The task in this entry is to find, among 13 crystals of space group Cmcm, one whose Debye temperature is 242.89 K within 10.00 K. Each candidate is calculated separately with SevenNet-l3i5 in SevenNet 0.13.0.

I list the mean nearest-neighbour distance of each candidate as found in earlier calculations.

```
candidate  mean nearest-neighbour distance (Å)
CaIrS3                                    2.48
ZnGe2O5                                   1.88
ZrSi                                      2.62
MgGe2O5                                   1.88
Ru2Re                                     2.68
CaHf2O5                                   2.06
LuRe2SiC                                  2.20
Fe2Ni                                     2.48
ThCdSe3                                   2.85
YBiSeO2                                   2.49
YAlGa                                     2.83
YSc2In2N5                                 2.30
Hf2ZnO5                                   2.02
```

Earlier results for crystals of space group Cmcm show that those with a larger mean nearest-neighbour distance mostly have a lower Debye temperature, and I use this to guide the choice.

A first calculation, for ZnGe2O5, gives a Debye temperature of 501.27 K. Since the result lies above the target, I choose a candidate with a larger mean nearest-neighbour distance. It is ZrSi (2.62 Å), and the result is 424.98 K. The value exceeds the target. Next comes ThCdSe3, with a larger mean nearest-neighbour distance of 2.85 Å, and it gives 182.34 K. From the last two results, a straight line points to a mean nearest-neighbour distance of about 2.79 Å. I take YAlGa, whose mean nearest-neighbour distance of 2.83 Å is the closest remaining, and get 257.07 K. The search ends without a match. From the results so far and the rule that guided the search, the wanted crystal should have a mean nearest-neighbour distance between 2.83 Å and 2.85 Å, but none of the untried candidates falls in that range. The closest result was that of YAlGa, at 257.07 K.